Which of 8 crystals that contain hafnium has a density of 3.605 g/cm³, within 0.200 g/cm³? The density is calculated for one candidate at a time with PBEsol in the unnamed plane-wave code. The mean atomic mass of each candidate is already known:

```
candidate,mean atomic mass (u)
ScHfN2 (P4/nmm),63
HfSnSe4 (Cm),102
HfTiWC3 (P3m1),74
Hf3GeO8 (C2),61
HfBeSi (P6_3/mmc),72
HfRuSi (P-62m),103
Hf3W3C5 (Cm),104
HfNbGe4 (F222),94
```

In earlier results for crystals that contain hafnium, those with a higher mean atomic mass mostly showed a higher density. Candidates are chosen with this in mind.

Calculation begins with HfRuSi, whose density is 11.139 g/cm³. To lower the result, Hf3GeO8, with a lower mean atomic mass of 61 u, is calculated next: 3.708 g/cm³. This crystal meets the criterion, and the search concludes after two runs.